## Solving for the biaxial strain in the (110) plane at which Ga2SbAs (P-4m2) reaches a target in-plane stress

The biaxial strain in the (110) plane is varied for Ga2SbAs (P-4m2). The aim is an in-plane stress of 1.53 GPa, with a tolerance of 0.20 GPa. VASP 6.6.1 computes each run with SCAN. We can run the calculation at -1.6, -0.8, +0.8 and +1.6 %, and at no other setting.

We start at -0.8 %. The result is -0.94 GPa. The value so far is too low. We know that more stretching needs more tensile stress. The next setting is therefore +1.6 %. It gives 1.59 GPa. The target of 1.53 GPa is met within the tolerance. The search stops here. For exactly 1.53 GPa, interpolation gives a setting of about +1.543 %.